Finding the share of Ti replaced by Hf that gives TiS (WC type) a target mean nearest-neighbour distance

We want to find the share of Ti replaced by Hf at which TiS (WC type) has a mean nearest-neighbour distance of 2.5788 Å, to within 0.0070 Å, using PET-OMAD-S in UPET 0.3.1. Because runs can only be done at 0, 12.5, 50, 75 and 100 %, the question has to be settled at one of these settings.

The first run, at 50 %, gives 2.5054 Å. Because the result is too low and the trend is not yet known, a second calculation follows at 75 %, with 2.5358 Å. The direction is right but the step was too small. Going further to 100 % gives 2.5814 Å. This lies within the tolerance of the target, so the search ends here, after three runs.

The runs discussed so far are summarised below, from first to last.

```
share replaced (%)  mean nearest-neighbour distance (Å)
50                                               2.5054
75                                               2.5358
100                                              2.5814
```